## Search for a target elastic constant C33 among crystals that contain bismuth

The question considered is which of 15 crystals that contain bismuth reaches an elastic constant C33 of 171.28 GPa, with a tolerance of 5.00 GPa. The elastic constant C33 is computed candidate by candidate, with PET-OMat-S in UPET.

For reference, the mean nearest-neighbour distances of the candidates, taken from earlier calculations, are as follows.

<table>
<tr><th>candidate</th><th>mean nearest-neighbour distance (Å)</th></tr>
<tr><td>SrLaBi (I4/mmm)</td><td>3.483</td></tr>
<tr><td>LaFeBiO (P4/nmm)</td><td>2.534</td></tr>
<tr><td>AlGaBiSb (P3m1)</td><td>2.728</td></tr>
<tr><td>Mn2NiAuBi2 (R3m)</td><td>2.664</td></tr>
<tr><td>CaLiBi (P4/nmm)</td><td>3.037</td></tr>
<tr><td>LaHf3Bi5 (P-62m)</td><td>2.892</td></tr>
<tr><td>HgPbBi2 (P4/mmm)</td><td>3.382</td></tr>
<tr><td>Y2CoAgBi2 (R3m)</td><td>2.780</td></tr>
<tr><td>Ga4In4Bi3SbAs4 (R3m)</td><td>2.605</td></tr>
<tr><td>NaLi2LaBi2 (P-3m1)</td><td>3.002</td></tr>
<tr><td>TiFeBi2O6 (R-3)</td><td>2.091</td></tr>
<tr><td>Ag5Bi (R32)</td><td>2.980</td></tr>
<tr><td>AuBiSe2 (R-3m)</td><td>2.880</td></tr>
<tr><td>Pt2Bi3 (P6_3/mmc)</td><td>2.883</td></tr>
<tr><td>AlFeBi2O6 (R3)</td><td>2.021</td></tr>
</table>

The search draws on a tendency seen in earlier results for crystals that contain bismuth, where those with a larger mean nearest-neighbour distance mostly have a lower elastic constant C33.

1. The search starts with AuBiSe2, which gives 72.25 GPa.
2. This result is too low. A crystal with a smaller mean nearest-neighbour distance is therefore next. This is AlFeBi2O6, with a mean nearest-neighbour distance of 2.021 Å. It gives 172.43 GPa.

With this result the target of 171.28 GPa is met within the tolerance, and this crystal is therefore the answer.